For TaAsO4 (Pnna), the share of As replaced by Sb is varied until the lattice parameter b is 11.8862 Å within 0.0060 Å. Each run is a PBE calculation in the unnamed code. Calculations are available at 0, 25, 50, 75 and 100 % and at no other settings.

At 50 % the result is 11.8972 Å.
The result lies above the target, so a second run at 75 % is needed to find the direction. It gives 11.9408 Å.
The last step went the wrong way, so the next run is at 25 %, on the other side. It gives 11.8686 Å.
The target of 11.8862 Å is bracketed by 25 % and 50 %, adjacent settings whose results both fall outside the tolerance. The nearer one is 50 % (11.8972 Å). By straight-line interpolation the target would be reached at about 40 %.

Table of these runs, chronological:

```
share replaced (%)    b (Å)
50                  11.8972
75                  11.9408
25                  11.8686
```